# Finding the right biaxial strain in the (11-20) plane for a chosen volume per atom in BaCd2P2 (P-3m1)

At which biaxial strain in the (11-20) plane does the volume per atom of BaCd2P2 (P-3m1) reach 26.029 Å³, within 0.100 Å³? Calculations with r2SCAN in VASP 6.6.1 can answer this. Runs were possible at a fixed set of settings only. These were -3, -1.5, 0, +1.5 and +3 %.

The first run is at −3 %. It gives 24.723 Å³.
It is known that stretching a crystal usually gives it more volume. With the value too low, the search turns to 0 %. The result there is 25.790 Å³.
The change helped but fell short. A run further along, at +1.5 %, gives 26.347 Å³.
No setting hits the target. 0 % and +1.5 % sit next to each other, and their results bracket 26.029 Å³. Both miss by more than the tolerance allows. 0 % comes closest, at 25.790 Å³. Drawing a straight line between them puts the target near +0.6 %.